**Minimum direct gap of TiWO5 (Pmm2) as a function of strain along [100] under uniaxial stress**

At what strain along [100] under uniaxial stress is the minimum direct gap of TiWO5 (Pmm2) equal to 0.667 eV, within 0.020 eV? PBE calculations in VASP 6.6.1 give the answer. The available settings are -2.4, -1.2, 0, +1.2 and +2.4 %, and no others can be run.

The search starts at 0 %, with a result of 0.543 eV. The result is too low, and a single run cannot tell which way to move. At +1.2 % it is 0.455 eV. The last two results, joined by a straight line, hit the target at about -1.7 %. A run at -1.2 %, the nearest setting, gives 0.670 eV. The result lies within the tolerance, so no further run is needed.